For AlN (wurtzite), the task is to locate the strain along [0001] under uniaxial stress that gives a transverse strain of 0.208 %, with a tolerance of 0.040 %. The runs are done with PBE+D2 in Quantum ESPRESSO. We cannot choose the setting freely, because runs are possible only at -2, -1, +1 and +2 %.

A first calculation at +2 % yields −0.342 %. As a crystal that is stretched in one direction usually shrinks across it, and the present value is too low, the search moves towards −1 %. With this setting we obtain 0.193 %. This is within the tolerance of the target, so the search ends here.